The aim is to find, among 10 crystals that contain titanium, a crystal with a transverse speed of sound of 3.01 km/s within 0.08 km/s. Candidates are calculated one after another with PBE in VASP 6.6.1. Earlier calculations give the volume per atom for every candidate, as shown in the table.

```
candidate            volume per atom (Å³)
TiTaCN (P4/mmm)                    10.465
Ba2TiSnO6 (P4/mmm)                 13.785
BaSrHfTiO6 (F-43m)                 13.559
CaTiSeO2 (P3m1)                    15.194
Ti3PtS8 (R-3m)                     19.858
NaTiAgWO6 (R3)                     11.853
TiAlCu2 (P4/mmm)                   14.076
Ti2NiPtSi2 (Pmc2_1)                14.102
HfTi2N3 (P-3m1)                    10.341
TiCrCN (P4/mmm)                     9.441
```

The choice here is guided by earlier results for crystals that contain titanium: a larger volume per atom mostly comes with a lower transverse speed of sound.

The search begins with Ti2NiPtSi2. Its transverse speed of sound is 3.57 km/s. Too high. A larger volume per atom should help, so CaTiSeO2 (15.194 Å³) comes next and yields 2.98 km/s. This crystal is the one that was looked for, and the search ends here.